One at a time, candidates from 12 crystals of four elements are calculated with MACE-MPA-0 in MACE until one shows a Debye temperature of 204.67 K, within 20.00 K. The table below lists the volume per atom of each candidate, taken from calculations made earlier.

```
candidate             volume per atom (Å³)
MgZnAl4O8 (F-43m)                    9.734
Zn2InPN4 (I-4)                      11.943
Sr2ZrHfP4 (Imma)                    22.992
Ga3CuP2S2 (P-4m2)                   20.088
Fe3Co4Ni2Si3 (P-3m1)                11.165
Sc4ZnCdO8 (F-43m)                   12.771
Y3Sc4InN8 (Pm)                      12.941
MgGePN (P3m1)                       16.748
BeSnTeC (I2_12_12_1)                19.195
Sr2AlBiO6 (P4/mmm)                  13.479
Mg2Hg2SeS3 (R3m)                    26.120
Nb3Ni4WSi4 (Pm)                     13.341
```

For crystals of four elements, previous results indicate that the Debye temperature is mostly lower where the volume per atom is larger. The search uses this to select candidates.

First, MgGePN is calculated. Its Debye temperature comes out as 452.68 K.

This is too high, so a crystal with a larger volume per atom comes next: Sr2ZrHfP4, with a volume per atom of 22.992 Å³. It gives 357.09 K.

The value exceeds the target, so the search moves to a larger volume per atom, taking Mg2Hg2SeS3 (26.120 Å³). Its result is 205.60 K.

It is thus the crystal that was looked for.